## Finding the share of Cs replaced by Ba at which CsCl (CsCl type) reaches a given lattice parameter a

In this exercise we look for the share of Cs replaced by Ba at which CsCl (CsCl type) has a lattice parameter a of 4.1301 Å, within 0.0040 Å. The calculations are done with PBE in Quantum ESPRESSO. We are restricted to the settings 0, 6.25, 12.5 and 25 %, and no other runs can be performed.

We begin at 12.5 % and obtain 4.1486 Å.
Because the value is too high and one point fixes no direction, we take a second point at 6.25 %, where we find 4.1804 Å.
Since the value moved away from the target, we go to 25 % on the other side instead and find 4.1284 Å.
Since this is close enough to the target of 4.1301 Å, no further runs are needed.